Question: at which strain along [0001] under uniaxial stress does the mean nearest-neighbour distance of Al5As2P3 (R3m) reach 2.401 Å, within 0.001 Å? Calculations with GFN1-xTB in tblite 0.8.0 answer it. Runs are available only at -1, 0, +1 and +2 %.

At +2 %, the first run gives 2.405 Å.

Current value: too high. It is known that stretching a crystal usually moves its atoms apart. That points to +1 %, which gives 2.401 Å.

That is close enough to 2.401 Å. Search done after two runs.